For Ga5In3N8 (Pm), the mean nearest-neighbour distance depends on the biaxial strain in the (001) plane. The search seeks a mean nearest-neighbour distance of 2.022 Å, within 0.001 Å. The calculations use SIESTA 5.4.2 with PW91. Runs can be made at 0, +0.5, +1 and +1.5 % only.

A first calculation at 0 % yields 2.014 Å. The result so far was too low. Since stretching a crystal usually moves its atoms apart, the next run used +0.5 %. It gave 2.018 Å. The last two runs define a straight line. It meets the target at about +1.00 %. The next run is at +1 %, the nearest setting. The result is 2.022 Å. The value is within the tolerance of the target, so the search stopped.